# Finding a crystal with a set maximum zone-centre phonon frequency without LO shift among crystals of space group I-4m2

This section searches 10 crystals of space group I-4m2 for a maximum zone-centre phonon frequency without LO shift of 375.1 cm⁻¹, within 10.0 cm⁻¹. Each candidate is calculated in turn with PBEsol in the unnamed plane-wave code.

The table shows the volume per atom for each candidate. These values were obtained in earlier calculations.

| candidate | volume per atom (Å³) |
|---|---|
| Ga2CuPS2 | 18.91 |
| Nb4CN2 | 11.91 |
| TiNbAl2 | 16.18 |
| ZrTi2WSi4 | 16.46 |
| ZrHfSi2O8 | 10.84 |
| TaAlAgRu | 15.47 |
| HfPtRuSi2 | 15.22 |
| In5Sb2P3 | 28.84 |
| Mg2Zn3SeS4 | 21.10 |
| TlAuTe2 | 28.58 |

For crystals of space group I-4m2, earlier results link volume per atom and maximum zone-centre phonon frequency without LO shift. A higher value of one mostly comes with a lower value of the other. The choice of candidates follows this.

A first calculation for ZrTi2WSi4 yields a maximum zone-centre phonon frequency without LO shift of 443.6 cm⁻¹. This result is too high. A crystal with a larger volume per atom is therefore next. This is Ga2CuPS2, with a volume per atom of 18.91 Å³. It gives 374.4 cm⁻¹. The result matches the target of 375.1 cm⁻¹ within the tolerance. The search ends with this crystal.